We look for the share of Se replaced by Te at which Bi2Sb2Se3S3 (R3m) has a lattice parameter c of 19.194 Å (to within 0.005 Å), using PET-OMat-S+D3(BJ) in UPET. Runs can be performed at 0, 16.7, 50, 83.3 and 100 %, but not at any intermediate setting.

At 16.7 %, the first result is 18.898 Å. Too low so far. To see which way to move, we add a run at 83.3 %, giving 19.179 Å. Going further in the same direction, to 100 %, yields 19.205 Å. The target of 19.194 Å lies between the results for 83.3 % and 100 %, which are neighbouring settings, but neither is within the tolerance. The closest is 100 %, with 19.205 Å. A straight line between the two results reaches the target at about 93 %.

For reference, all of these runs are collected below in the order they were carried out.

| share replaced (%) | c (Å) |
|---|---|
| 16.7 | 18.898 |
| 83.3 | 19.179 |
| 100 | 19.205 |